This part of the work searches over biaxial strain in the (100) plane for NaLaTi2O6 (P4/mmm) until its volume per atom matches 11.99 Å³ to within 0.03 Å³, using PET-OMAD-S calculations in UPET. We can carry out the calculations at -2, -1, 0, +1 and +2 %, and at no other settings.

We started at 0 % and got 11.63 Å³. So far the result is too low. Since stretching a crystal usually gives it more volume, we moved to +1 % next, and that gave 11.81 Å³. Following a straight line through the last two runs, the target should be near +2.0 %. At +2 %, the nearest setting available, we get 11.98 Å³. We are now within the tolerance of the target, so no further runs are needed. In total the search took three runs.

Below is the complete list of runs, kept in the order they were made.

| strain (%) | volume per atom (Å³) |
|---|---|
| 0 | 11.63 |
| 1 | 11.81 |
| 2 | 11.98 |